**Biaxial strain in the (0001) plane required for a given band gap of MgZnO2 (R-3m)**

The aim is to find the biaxial strain in the (0001) plane at which the band gap of MgZnO2 (R-3m) reaches 4.029 eV, within 0.010 eV. This is determined by calculations with mBJ in VASP. All structures were relaxed beforehand with PBE, and these geometries were kept for the present calculations. Calculations are available only at -2, -1, 0, +1 and +2 %.

An initial calculation at 0 % resulted in 3.924 eV.

A value below the target was obtained, and one run alone gives no direction, so +1 % was tried next, with the result 3.866 eV.

From a straight line through the last two points, the target is expected at approximately −1.8 %, so the nearest available setting, −2 %, was used next, giving 4.023 eV.

The target of 4.029 eV is thereby met within the tolerance, and the search was stopped.